For Si4Ge5Sn (R3m), the biaxial strain in the (11-20) plane is varied until the in-plane stress equals -1.4 GPa within 0.3 GPa. Each run is a MACE-MPA-0 calculation in MACE 0.3.16. Runs are available only at the following settings: -2, -1, +1 and +2 %.

A first calculation at +2 % returns 2.7 GPa. More stretching needs more tensile stress. With the value too high, this points to +1 % as the next setting. Result: 1.4 GPa.

From a straight line through the two latest results, the target falls at roughly -1.2 %. The closest available setting is -1 %. It yields -1.5 GPa. The result meets the target of -1.4 GPa within tolerance. The search ends after three runs.